**A target lattice parameter a among crystals with the rock-salt structure that contain selenium**

This section searches 10 crystals with the rock-salt structure that contain selenium for one with a lattice parameter a of 5.254 Å, to within 0.040 Å. Candidates are calculated one at a time with r2SCAN in VASP. Each candidate's mean atomic mass is known from the outset and is listed below.

\begin{tabular}{lr}
\hline
candidate & mean atomic mass (u) \\
\hline
CuSe & 71.3 \\
InSe & 96.9 \\
TbSe & 119.0 \\
YSe & 83.9 \\
HgSe & 139.8 \\
CoSe & 69.0 \\
BeSe & 44.0 \\
LaSe & 108.9 \\
ScSe & 62.0 \\
NiSe & 68.8 \\
\hline
\end{tabular}

Earlier results suggest a useful rule for crystals with the rock-salt structure that contain selenium: where the mean atomic mass is higher, the lattice parameter a is mostly larger as well. The search followed this rule in choosing candidates. The first candidate is CoSe, and its lattice parameter a comes out as 4.912 Å. Since the result lies below the target, the next candidate should have a higher mean atomic mass. This is InSe, with 96.9 u, and its calculation gives 5.864 Å. A linear estimate from the two most recent results places the target near a mean atomic mass of 79.0 u. Among the crystals left, YSe, with 83.9 u, is closest and yields 5.759 Å. Since the result lies above the target, the next candidate should have a lower mean atomic mass. This is CuSe, with 71.3 u, and its calculation gives 5.105 Å. The search therefore ends here. Following the guiding rule and the values computed so far, a mean atomic mass between 71.3 u and 83.9 u would be expected for the crystal sought, although no untried candidate falls between these two values. The nearest result, against a target of 5.254 Å, was 5.105 Å for CuSe.